## Screening crystals of space group P-3m1 for a target Fermi velocity

We look among 11 crystals of space group P-3m1 for one with a Fermi velocity of 8.54 ×10⁵ m/s, within 0.20 ×10⁵ m/s. The Fermi velocity is calculated for one candidate at a time, with PBE in the unnamed code. The known mean atomic masses of the candidates are as follows.

| candidate | mean atomic mass (u) |
|---|---|
| PtAs2 | 115.0 |
| TiMnP2 | 41.2 |
| Co2Pd | 74.8 |
| InAuSn2 | 137.3 |
| Ta2W | 181.9 |
| AuPtSn2 | 157.4 |
| NbMnP2 | 52.4 |
| Ru2W | 128.7 |
| PdPtSn2 | 134.7 |
| ZnNiSn2 | 90.4 |
| CoPtTe2 | 127.3 |

The choice follows a trend from earlier results for crystals of space group P-3m1: where the mean atomic mass is higher, the Fermi velocity is mostly higher.

We start with NbMnP2. It gives 3.01 ×10⁵ m/s.

Since this is too low, a crystal with a higher mean atomic mass is taken next: InAuSn2, with a mean atomic mass of 137.3 u, which gives 9.05 ×10⁵ m/s.

A straight line gives about 130.1 u for the mean atomic mass. Among the remaining crystals, Ru2W (128.7 u) is nearest. The result is 3.67 ×10⁵ m/s.

A straight line through the last two results puts the target at a mean atomic mass of about 136.5 u. Of the remaining candidates, PdPtSn2 comes nearest, at 134.7 u. It gives 8.51 ×10⁵ m/s.

This crystal matches the target of 8.54 ×10⁵ m/s. No further candidates are needed.